The aim here is to find the biaxial strain in the (0001) plane for which Al3NiAg (P3m1) has a volume per atom of 16.19 Å³, within 0.04 Å³, using PET-OMAD-S calculations in UPET 0.3.1. Runs are limited to 0, +1.2, +2.4 and +3.6 %, and no intermediate settings are available.

The first run, at +1.2 %, gives 15.65 Å³.
So far the value is too low. It is known that stretching a crystal usually gives it more volume. The search therefore moves to +2.4 %, which gives 15.93 Å³.
From the last two runs, a linear estimate puts the target at roughly +3.5 %. The run at +3.6 %, the nearest available setting, gives 16.21 Å³.
This lies within the tolerance, and the search is complete after three runs in total.

All runs mentioned in this section appear in the table that follows, arranged in the order of their execution.

```
strain (%)  volume per atom (Å³)
1.2                        15.65
2.4                        15.93
3.6                        16.21
```